## Which pressure gives KBr (rock salt) the melting point we want?

The task is to find the pressure at which KBr (rock salt) has a melting point of 1284.7 K, within 20.0 K, using r2SCAN calculations in VASP. Melting points come from a machine-learned potential, with a correction to r2SCAN. Here the choice is restricted: a run can be set up at 0, 1, 2 and 3 GPa, but nowhere else.

Starting at 0 GPa, the calculation gives 907.0 K. A shortfall at the very edge of the range tells us where not to look. The search therefore continues on the one remaining side with 2 GPa, which returns 1198.1 K. By a linear estimate from the last two runs, the target lies near 2.6 GPa. The run at 3 GPa, the nearest setting available, gives 1271.5 K. That is within the tolerance, so the search ends after three runs.